Search over share of K replaced by Na for a target Young's modulus of KH (rock salt)

Goal: a Young's modulus of 30 GPa (tolerance 1 GPa) for KH (rock salt), by adjusting the share of K replaced by Na. Method: PBEsol in VASP 6.6.1. My runs are restricted to a fixed set of settings, namely 0, 25, 50, 75 and 100 %.

At 0 %, the first result was 27 GPa.
I started at the end of the available range and got a value that was too low. That leaves only the settings on one side, and I continued with 25 %, which gave 30 GPa.
The result lies within the tolerance of the target, so no further runs are needed.